Finding the biaxial strain in the (001) plane that gives HfH2 (I4/mmm) a chosen density

The aim is to find the biaxial strain in the (001) plane at which the density of HfH2 (I4/mmm) reaches 11.67 g/cm³, within 0.01 g/cm³. Calculations with r2SCAN in the unnamed code answer this. The calculations are available only at the following settings: -1.6, -0.8, 0, +0.8 and +1.6 %.

Starting at 0 %, the calculation returns 11.60 g/cm³. It is known that stretching a crystal usually lowers its density. With the current value too low, this fixes the side on which the next setting lies. The run at -0.8 % gave 11.67 g/cm³. With 11.67 g/cm³ at -0.8 %, the target is reached. This took two runs.